Screening crystals of space group P3 that contain oxygen for a target band gap

Calculations with PBE in GPAW 26.7.0, done for one candidate at a time, are used to find which of 8 crystals of space group P3 that contain oxygen has a band gap of 3.50 eV, within 0.02 eV. Geometries come from an earlier relaxation with PBEsol.

Already available for all candidates is the mean atomic mass, listed here.

| candidate | mean atomic mass (u) |
|---|---|
| Si3SnO8 | 27.6 |
| Si2GeSnO8 | 31.3 |
| Na4TeSeO6 | 32.9 |
| Si3GeO8 | 23.7 |
| SiGe2SnO8 | 35.0 |
| MgZn4CdO6 | 41.2 |
| KNaTeO3 | 39.6 |
| WSiGe2O8 | 40.4 |

For crystals of space group P3 that contain oxygen, earlier results point to a trend: a higher mean atomic mass mostly comes with a smaller band gap. The choice of candidates follows it. Starting with WSiGe2O8, the calculation gives 3.06 eV. This is too low, so a crystal with a lower mean atomic mass comes next: KNaTeO3, whose mean atomic mass is 39.6 u. It gives 3.51 eV. With this crystal found, the search is complete after two runs.